For TaB (Cmcm), the thickness of a film with (001) faces giving a work function of 3.736 eV within 0.009 eV is located with PBEsol calculations in VASP. Calculations can be carried out only at 4.7, 6.3, 7.9 and 9.4 Å.

The first run, at 9.4 Å, gives 3.691 eV. The opening run at the outermost setting gave too low a value. The search was accordingly continued on the only side left, with 6.3 Å, for which 3.757 eV was obtained. The results at 6.3 Å and 9.4 Å bracket the target. The next run, at 7.9 Å, gives 3.734 eV. This is within the tolerance, and the search ends.